Goal: a substitution energy of 0.8 eV, with a tolerance of 0.1 eV. Candidates: 10 point defects in crystals that contain indium. Method: r2SCAN in the unnamed plane-wave code, one crystal per run. Known from earlier calculations, the distance to the site's neighbours values of the candidates are as follows.

| candidate | crystal structure | defect | mean distance to neighbours (Å) |
|---|---|---|---|
| In3Au4Sn3 | P3m1 | Ag-doped, cell of 30 atoms | 2.87 |
| Ga4In2Sb3P3 | Pmm2 | Sn-doped, cell of 24 atoms | 2.75 |
| InGaZnO4 | R3m | Li-doped, cell of 49 atoms | 2.05 |
| InN | wurtzite | Rh-doped, cell of 36 atoms | 2.00 |
| ScInN2 | R-3m | Mg-doped, +1.6% biaxial strain in the (0001) plane, cell of 28 atoms | 2.32 |
| AlGaInP3 | P3m1 | Mg-doped, cell of 24 atoms | 2.50 |
| In4SeS3 | Pm | N-doped, cell of 32 atoms | 2.12 |
| Zr2InPd2Sb | I-42d | Cu-doped, cell of 24 atoms | 2.72 |
| In2SnTe | I-42d | Ge-doped, cell of 32 atoms | 2.66 |
| TaInO4 | P2/c | Zn-doped, cell of 24 atoms | 2.12 |

Among point defects in crystals that contain indium, those with a larger distance to the site's neighbours mostly have a lower substitution energy, according to earlier results. The choice follows that.

Li-doped InGaZnO4 comes first, with a substitution energy of 3.7 eV.

Too high. A crystal with a larger distance to the site's neighbours comes next: Cu-doped Zr2InPd2Sb, at 2.72 Å. It gives 1.7 eV.

To bring the value down, the next candidate has a larger distance to the site's neighbours: Ag-doped In3Au4Sn3 (2.87 Å). It returns 0.6 eV.

Joining the last two results by a straight line points to a distance to the site's neighbours of roughly 2.84 Å. Sn-doped Ga4In2Sb3P3 lies nearest with 2.75 Å and yields 1.1 eV.

In total, four runs were made. Following the rule that guided the search, the results point to a distance to the site's neighbours between 2.75 Å and 2.87 Å. No untried candidate has a distance to the site's neighbours there. The closest one was Ag-doped In3Au4Sn3, at 0.6 eV. This ends the search without a match.